## Matching a set interlayer binding energy within a group of sheets that contain indium

Among 8 sheets that contain indium, one with an interlayer binding energy of 0.1907 J/m² (tolerance 0.0050 J/m²) is sought. Each candidate is calculated in turn with PBE+D3(BJ) in Quantum ESPRESSO.

Known layer spacings of the candidates, from earlier calculations:

| candidate | form | layer spacing (Å) |
|---|---|---|
| GaInSe2 | turned 180°, Se over Se | 8.843 |
| In2SeS | parallel, S over a hollow | 8.200 |
| InPN2 | turned 180°, N over a hollow | 7.217 |
| GaInO2 | turned 180°, O over a hollow | 6.832 |
| InTe | turned 180°, Te over Te | 9.644 |
| GaInSeS | parallel, Se over S | 8.720 |
| GaInS2 | turned 180°, S over In | 7.949 |
| InSe | turned 180°, Se over Se | 9.092 |

Earlier results for sheets that contain indium show that those with a larger layer spacing mostly have a lower interlayer binding energy. This guides the choice.

GaInO2 comes first and yields 0.3167 J/m². To come down, the search turns to a larger layer spacing: GaInSeS (layer spacing 8.720 Å) yields 0.1963 J/m². A linear estimate places the target near a layer spacing of 8.808 Å. Of the remaining candidates, GaInSe2 (8.843 Å) is closest and yields 0.1980 J/m². Against the rule of thumb, GaInSe2 lands further from the target. Layer spacing alone does not decide, and the search goes on. To come down, the search turns to a larger layer spacing: InSe (layer spacing 9.092 Å) yields 0.1883 J/m². So this crystal is the one sought.